### Finding a target effective hole mass among crystals of space group Cm that contain oxygen

This section describes a search among 10 crystals of space group Cm that contain oxygen for an effective hole mass of 2.6 mₑ, allowing 0.1 mₑ. Candidates are calculated one at a time with PBEsol in Quantum ESPRESSO.

For each candidate, the band gap is already known from earlier calculations, and we list it below.

```
candidate	band gap (eV)
ZrHfN2O	1.8
La5YO9	3.8
Al2Ga2SiO8	3.4
MgZn2Be2O5	2.3
Mg3ZnO4	2.1
Na4SiGeO6	3.3
ZrTiN2O	1.2
Y2SiGeO7	4.5
SrHfTa2O8	3.2
LiInMoO4	2.4
```

We know from earlier results that, within crystals of space group Cm that contain oxygen, a larger band gap usually comes with a larger effective hole mass, and we let this guide the choice.

Starting with ZrHfN2O, we obtain an effective hole mass of 0.8 mₑ. The result lies below the target, and we therefore turn to a crystal with a larger band gap: Al2Ga2SiO8, whose band gap is 3.4 eV. It gives 3.6 mₑ. We are above the target, so a crystal with a smaller band gap comes next. For LiInMoO4, with 2.4 eV, the value is 1.1 mₑ. A straight line through the last two results puts the target at a band gap of about 3.0 eV. Of the candidates left, SrHfTa2O8 comes nearest, at 3.2 eV, and it gives 2.5 mₑ. This value lies within the tolerance of the target, so this crystal is the one we were looking for.